Using PET-OMAD-S+D3(BJ) in UPET 0.3.1, runs at several settings of biaxial strain in the (010) plane are made until the volume per atom of La2TaSbO8 (Cm) lies within 0.030 Å³ of 13.786 Å³. Only the following settings are available: -1, 0, +1 and +2 %.

To begin, -1 % is tried, giving 13.598 Å³.

Here the value is too low. It is known that stretching a crystal usually gives it more volume, so 0 % is chosen next. The run gives 13.789 Å³. The search therefore ends here, after two runs, with a result close enough to 13.786 Å³.